**A screen of crystals with the zinc-blende structure for a chosen degree of spin polarisation near the Fermi level**

The task is to find, among 8 crystals with the zinc-blende structure, a crystal with a degree of spin polarisation near the Fermi level of 83.29 %, within 2.00 %. Each candidate is calculated in turn with PBE in VASP 6.6.1. Earlier work has given us the mean nearest-neighbour distance for all candidates, shown in the following table.

| candidate | mean nearest-neighbour distance (Å) |
|---|---|
| MoP | 2.346 |
| MnSi | 2.346 |
| FeSi | 2.241 |
| ErS | 2.694 |
| FeGe | 2.348 |
| NiO | 1.942 |
| CrSe | 2.515 |
| FeS | 2.145 |

We let earlier results for crystals with the zinc-blende structure guide the choice. In those, the ones with a larger mean nearest-neighbour distance mostly have a higher degree of spin polarisation near the Fermi level.

The first candidate is MnSi, with a degree of spin polarisation near the Fermi level of 12.46 %. We need to go up, so we try a larger mean nearest-neighbour distance: ErS at 2.694 Å, which gives 83.21 %. With this result within the tolerance, we have found our crystal after two runs in total.